# Candidates among crystals that contain gallium for a specified maximum zone-centre phonon frequency without LO shift

Which of 12 crystals that contain gallium has a maximum zone-centre phonon frequency without LO shift of 440 cm⁻¹, within 10 cm⁻¹? I calculate the maximum zone-centre phonon frequency without LO shift one candidate at a time with PBE+D3(BJ) in GPAW. Earlier calculations supply the following mean nearest-neighbour distances for the candidates.

| candidate | mean nearest-neighbour distance (Å) |
|---|---|
| GaInSe2 (R3m) | 2.570 |
| GaIn3Se4 (Cm) | 2.586 |
| Ga2SeS (R3m) | 2.418 |
| GaN (zinc blende) | 1.980 |
| GaCuTeSe (P-6m2) | 2.468 |
| GaSb (wurtzite) | 2.649 |
| Li5GaTeN2 (P4/mmm) | 2.086 |
| NaGaSe2 (P-6m2) | 2.599 |
| GaP (zinc blende) | 2.376 |
| GaAlP2 (P-4m2) | 2.365 |
| Ga2SeS (P2_1/m) | 2.433 |
| GaIn3Te2Se2 (P3m1) | 2.692 |

Within crystals that contain gallium, earlier results link a larger mean nearest-neighbour distance to a lower maximum zone-centre phonon frequency without LO shift in most cases. I let this steer the search. The first candidate is GaInSe2, and its maximum zone-centre phonon frequency without LO shift comes out as 268 cm⁻¹. That is too low, so I turn to a crystal with a smaller mean nearest-neighbour distance: GaAlP2, at 2.365 Å. It gives 441 cm⁻¹. This crystal fits the requirement. Search complete.